Among 11 crystals that contain indium, we seek one whose Young's modulus is 244.58 GPa within 5.00 GPa, calculating candidates one by one with MACE-MPA-0 in MACE.

Previous calculations provide the mean nearest-neighbour distance for all of the candidates. These values are given below.

| candidate | structure | mean nearest-neighbour distance (Å) |
|---|---|---|
| ScInO3 | R3 | 2.111 |
| ScInO2 | P6_3/mmc | 2.162 |
| In6Sb2As2PN | P1 | 2.484 |
| Zn3AlGa2In3O12 | Cm | 1.989 |
| ScZr3GaIn | P3m1 | 2.908 |
| Al3InSb2P2 | Pm | 2.490 |
| Al3Ga4InO12 | R3 | 1.921 |
| YGa2InO6 | P-3m1 | 2.012 |
| AlIn5As2P4 | P3m1 | 2.550 |
| GaIn4Sb4As | Cm | 2.726 |
| Sc2GaInO6 | P-3m1 | 2.081 |

In earlier results for crystals that contain indium, the mean nearest-neighbour distances and Young's moduli have mostly moved in opposite directions, a larger mean nearest-neighbour distance usually meaning a lower Young's modulus. The selection follows this pattern. The calculation for ScInO3, the first candidate, yields 166.02 GPa. Being too low, the result points towards a smaller mean nearest-neighbour distance. The choice falls on Al3Ga4InO12 (1.921 Å), which gives 242.72 GPa. This is the crystal that was looked for, and no further candidates need be examined.